To find a crystal among 15 crystals that contain silicon with an effective electron mass of 0.49 mₑ, within 0.02 mₑ, the candidates were calculated one by one with PBE+D3(BJ), using SIESTA 5.4.2. For each candidate, the band gap from earlier calculations is collected in the table below.

| candidate | structure | band gap (eV) |
|---|---|---|
| Si2GeSn3N8 | Pm | 1.077 |
| SiSnC2 | P3m1 | 0.971 |
| Si3N4 | P6_3/m | 4.120 |
| Mg2SiGeO6 | R3 | 4.221 |
| LiAlSi2N4 | I-4 | 3.230 |
| Si3Ge3N8 | R3 | 2.905 |
| Si3PbC4 | Pmm2 | 0.756 |
| AlAgSi2N4 | I-4 | 1.911 |
| Mg2SiH2O5 | Imm2 | 4.334 |
| KAgSiF6 | F-43m | 3.376 |
| ZnCdSiGeO6 | R3 | 2.305 |
| Mg2SiO4 | spinel | 4.772 |
| In2Si2O7 | C2/m | 2.578 |
| Si2CN4 | Aea2 | 4.173 |
| SiO2 | Fd-3m | 6.217 |

Previous results for crystals that contain silicon indicated that the band gap and the effective electron mass mostly rose together, with a larger band gap usually meaning a larger effective electron mass. This informed the selection.

1. The calculation for SiSnC2, the first candidate, gave 0.33 mₑ.
2. To bring the value up, the search moved to a larger band gap: ZnCdSiGeO6, with 2.305 eV, gave 0.24 mₑ.
3. With ZnCdSiGeO6, the value moved further from the target, against expectation. This indicated that other factors besides the band gap played a part, and the search continued. Since the result was too low, the next candidate was chosen with a larger band gap. This was Si3N4 (4.120 eV), which gave 0.50 mₑ.

The search therefore ended with this crystal, which came within the tolerance of the target.